The search looks for the shear strain between [100] and [001] that brings the minimum direct gap of Ba2HfTiO6 (P4/mmm) to 2.35 eV within 0.01 eV, using PBEsol calculations in VASP. The available settings are 0, +1.12, +2.25 and +3.38 %. Runs at other settings are not possible.

At +1.12 %, the first calculation gives 2.38 eV.

This is too high, and one run does not show which way to go, so a second run is made at +3.38 %. It gives 2.31 eV.

From a straight line through the last two results, the target lies near +2.1 %. At +2.25 %, the closest available setting, the result is 2.35 eV.

This meets the target 2.35 eV within the tolerance. The search ends here, after three runs.